To find the biaxial strain in the (0001) plane at which RuMo (WC type) has a Fermi velocity of 4.44 ×10⁵ m/s (within 0.03 ×10⁵ m/s), I did a series of PBE runs with GPAW. The calculations can only be run at -0.8, 0, +0.8 and +1.6 %.

To begin with I did a run at 0 % and got 4.89 ×10⁵ m/s. That is above the target. To see which way the value moves, a second run was needed, and at -0.8 % it gave 5.12 ×10⁵ m/s. A straight line through the last two runs reaches the target at about +1.57 %. The nearest available setting is +1.6 %, which gave 4.44 ×10⁵ m/s. That falls within the tolerance, so no further runs were needed.

The table below gathers all of those runs, in the order they were made.

| strain (%) | mean Fermi velocity (×10⁵ m/s) |
|---|---|
| 0 | 4.89 |
| -0.8 | 5.12 |
| 1.6 | 4.44 |